Calculations with PBEsol in the unnamed plane-wave code are used to determine the pressure at which Sc2AlGaO6 (Cm) has a lattice parameter b of 2.9868 Å, to within 0.0030 Å. It should be kept in mind that the calculations were restricted to 0, 4, 8 and 12 GPa.

We begin at 0 GPa, where the calculation yields 3.0511 Å. The current value is too high, and the physics offers a clear guide here: pressure usually shortens the lattice parameters. Following this, the search turns to 4 GPa, where the value is 3.0273 Å.

A straight line through the last two runs reaches the target at about 10.8 GPa. The nearest available setting is 12 GPa, which gives 2.9862 Å. With the result now inside the tolerance, the search ends. It required three runs in all.